Target: minimum optical phonon frequency of 53 cm⁻¹, tolerance 3 cm⁻¹. Candidates: 14 crystals of four elements. Method: PET-OMat-S. Program: UPET. Calculations are made one candidate at a time.

The candidates and their bulk modulus, as obtained in earlier calculations:

```
candidate    structure  bulk modulus (GPa)
ZrHfSiGe        P2_1/m              130.23
AlGaInP3          Pmm2               71.90
Mg7PbTe2Se6       Amm2               39.03
Na3SrYSe4        P-43m               30.36
Zn2Sn2As3P          C2               54.75
Ta2NbMoP4           Pm              169.76
TaAlCoPt          P4mm              205.29
TiTa2CrO8         Imm2              183.80
MnGaPtOs         F-43m              202.06
Mg2Zn4SeS5        P3m1               59.87
CaZrNi4Ge4        C2/m              121.30
Si5Ge4Pb3C4         Pm               68.13
InNi2BiSb2         R3m               70.78
NiIr3Si2Ge2         Pm              173.29
```

Among crystals of four elements, a higher bulk modulus has mostly gone with a higher minimum optical phonon frequency in earlier results. The next candidate is chosen on this basis.

For ZrHfSiGe, the first crystal calculated, the minimum optical phonon frequency comes out as 102 cm⁻¹. To lower the result, Na3SrYSe4 is chosen, whose bulk modulus is lower (30.36 GPa). Its value is 46 cm⁻¹. From a linear estimate, the target corresponds to a bulk modulus near 42.84 GPa. Mg7PbTe2Se6, with 39.03 GPa, is the nearest remaining choice and gives 24 cm⁻¹. The value for Mg7PbTe2Se6 deviates from the trend expected from its bulk modulus. Factors other than bulk modulus evidently contribute. The search goes on. To raise the result, AlGaInP3 is chosen, whose bulk modulus is higher (71.90 GPa). Its value is 54 cm⁻¹. This crystal is the one sought, and the search ends.